For Li2NbOsS6 (R-3), we search for the pressure that yields a lattice parameter a of 5.8819 Å, allowing a deviation of 0.0100 Å. Each trial is a calculation with PBEsol in VASP. In answering it, we can draw only on calculations at 0, 2, 4, 6 and 8 GPa, the settings at which runs are possible.

The search opens with a run at 0 GPa, and the result is 6.1109 Å. The result up to this point is too high. It is known that pressure usually shortens the lattice parameters, so the setting has to be shifted accordingly, and with 4 GPa the calculation gives 5.9833 Å. The linear estimate based on the two most recent runs is about 7.2 GPa. Since 8 GPa is the nearest setting available, we calculate there and find 5.8817 Å. That is within the tolerance around the target of 5.8819 Å, which brings the search to an end.